## A crystal with a set phonon-limited resistivity at 300 K, sought among crystals of four elements

Sought: which of 13 crystals of four elements has a phonon-limited resistivity at 300 K of 9.7 μΩ cm, within 2.0 μΩ cm. The phonon-limited resistivity at 300 K is calculated with r2SCAN in the unnamed code, one candidate at a time.

Earlier calculations give the following values of Fermi velocity for the candidates.

| candidate | mean Fermi velocity (×10⁵ m/s) |
|---|---|
| NbVBC (P3m1) | 5.53 |
| TaVRuW (F-43m) | 3.20 |
| TiTaRuW (F-43m) | 4.75 |
| ZrTiCN (R3m) | 6.77 |
| GaAgPtRu (F-43m) | 3.77 |
| ZrHfAsC (P3m1) | 3.27 |
| TiAlCuIr (F-43m) | 2.98 |
| ZrHfCN (P3m1) | 5.60 |
| TiTaCN (R3m) | 6.75 |
| TiVIrMo (F-43m) | 3.53 |
| RhIrWMo (Pmmm) | 7.38 |
| ZrTaCN (P3m1) | 5.08 |
| IrRuWMo (Pmmm) | 6.29 |

Earlier results for crystals of four elements show that those with a higher Fermi velocity mostly have a lower phonon-limited resistivity at 300 K. This was used to guide the choice.

For GaAgPtRu, taken first, the phonon-limited resistivity at 300 K is 20.0 μΩ cm. Since the last value exceeds the target, a candidate with a higher Fermi velocity is chosen. TiTaRuW (4.75 ×10⁵ m/s) gives 10.4 μΩ cm. With 10.4 μΩ cm, TiTaRuW meets the target. This took two runs.